# A search through crystals of three elements for a given band gap

Among 11 crystals of three elements, the search looks for one whose band gap comes to 2.53 eV, give or take 0.10 eV, calculating candidates one by one with HSE06 in VASP. Previous calculations supply the starting point here, namely the mean nearest-neighbour distance of each candidate:

| candidate | mean nearest-neighbour distance (Å) |
|---|---|
| Sc3InN4 (Cmmm) | 2.24 |
| ZrSiS4 (I4_1/amd) | 2.20 |
| LaAgO2 (P6_3/mmc) | 2.14 |
| ScAgO2 (P6_3/mmc) | 2.09 |
| TaIrSn (half-Heusler) | 2.67 |
| Mg4Se3O (Pm-3m) | 2.62 |
| ZnGeO3 (R-3) | 1.90 |
| Li3TaO4 (I-43m) | 1.97 |
| Nb2MoO8 (Cmm2) | 1.83 |
| ZnSnSb2 (I-42d) | 2.70 |
| SrZn2P2 (P-3m1) | 2.59 |

Among crystals of three elements, the mean nearest-neighbour distance and the band gap tend to move in opposite directions in earlier results, so a larger mean nearest-neighbour distance points to a smaller band gap. This helps decide where to look.

The calculation begins with Li3TaO4 and returns 6.08 eV. That is too high, so the next candidate should have a larger mean nearest-neighbour distance: ZnSnSb2, with 2.70 Å. It gives 0.50 eV. The result falls short, which calls for a crystal with a smaller mean nearest-neighbour distance. The choice falls on Sc3InN4, at 2.24 Å, and the calculation gives 1.85 eV. Joining the last two results with a straight line points to a mean nearest-neighbour distance of about 2.01 Å. Among those still untried, ScAgO2 (2.09 Å) is nearest, and its result is 3.61 eV. On a linear estimate from the last two results, the target lies at a mean nearest-neighbour distance near 2.18 Å. ZrSiS4, with 2.20 Å, is the closest of the remaining crystals and gives 2.51 eV. With that, the target of 2.53 eV is met within the tolerance, and the search has found its crystal after five runs.